Finding the pressure that gives ScGaIn2N4 (Cm) a chosen density

For ScGaIn2N4 (Cm), the question is which pressure brings the density to 6.177 g/cm³ within 0.010 g/cm³. Calculations with PBEsol in VASP were used to find out. It should be said that runs could only be carried out at 0, 2.5, 5 and 7.5 GPa, and no intermediate settings were considered.

Starting at 0 GPa gives a value of 5.898 g/cm³. It is known that pressure raises the density. As the result up to this point was too low, this pointed towards 2.5 GPa, which gave 5.995 g/cm³. The last two runs, joined by a straight line, point to about 7.2 GPa. At 7.5 GPa, the closest setting to that, the value is 6.176 g/cm³. This is close enough to 6.177 g/cm³ to meet the tolerance, and so the search ended.